Picking a crystal by lattice thermal conductivity at 300 K among crystals that contain sulfur

Task: among 11 crystals that contain sulfur, find one with a lattice thermal conductivity at 300 K of 10.4 W/(m K), within 0.5 W/(m K). Each candidate is calculated separately with r2SCAN in the unnamed code. Each candidate's mean atomic mass is given below. It does not need to be calculated:

| candidate | structure | mean atomic mass (u) |
|---|---|---|
| MgZnS2 | I-42d | 38.5 |
| Mg2ZnCdS4 | P3m1 | 44.3 |
| ZnCd3S4 | P3m1 | 66.4 |
| CdZnS2 | I-42d | 60.5 |
| MgZn5S6 | Pmm2 | 45.3 |
| Cd4SeS3 | Pmm2 | 78.1 |
| Cu3SbS4 | I-42m | 55.1 |
| MgHgS2 | I-42d | 72.3 |
| CuBiS2 | Pnma | 84.2 |
| MgCdS2 | I-42d | 50.2 |
| ZnCu2SiS4 | I-4 | 43.6 |

Earlier results for crystals that contain sulfur show that those with a higher mean atomic mass mostly have a lower lattice thermal conductivity at 300 K, and this guides the choice.

We start with ZnCd3S4. Its lattice thermal conductivity at 300 K comes out as 8.2 W/(m K). The result is too low, so the search moves to a lower mean atomic mass. For CdZnS2, with 60.5 u, the value is 10.7 W/(m K). That is close enough to 10.4 W/(m K): CdZnS2 gives 10.7 W/(m K), and two runs were needed.